A search among crystals that contain aluminium for a chosen effective electron mass

In this section I look among 14 crystals that contain aluminium for one whose effective electron mass is 0.347 mₑ, to within 0.020 mₑ. Each candidate was calculated in turn with PBE, using CP2K 2026.2. The crystal structures used here had previously been relaxed with PBEsol. The table below gives the minimum direct gap for each candidate, as obtained in earlier calculations.

\begin{tabular}{lrr}
\hline
candidate & structure & minimum direct gap (eV) \\
\hline
AlGaIn2S6 & P-6m2 & 0.4 \\
Na2LiAlH6 & Fm-3m & 2.9 \\
Al6GaSb7 & I-4m2 & 1.0 \\
Al4SbAs3 & Cm & 0.9 \\
Sc2Al3Ga3N8 & Pm & 2.9 \\
Al2InN3 & Cmc2\_1 & 2.3 \\
YAlO3 & R32 & 4.4 \\
ScAlGa2N4 & R3m & 2.0 \\
BaAlInO4 & R3m & 2.2 \\
Sc2Al2InN5 & R-3m & 2.3 \\
Sc6AlGaN8 & P3m1 & 1.2 \\
LaScAl2O6 & I-42m & 3.1 \\
AlGa5As2P4 & Cm & 1.3 \\
Sc2Al3InN6 & P31m & 3.0 \\
\hline
\end{tabular}

Earlier results for crystals that contain aluminium show that those with a larger minimum direct gap mostly have a larger effective electron mass. I use this to guide the choice of the next candidate.

The first candidate is Na2LiAlH6, with an effective electron mass of 0.543 mₑ. The result is above the target. Moving to a smaller minimum direct gap, I took BaAlInO4, at 2.2 eV, which gives 0.331 mₑ. The search is over: this is the crystal that meets the target of 0.347 mₑ.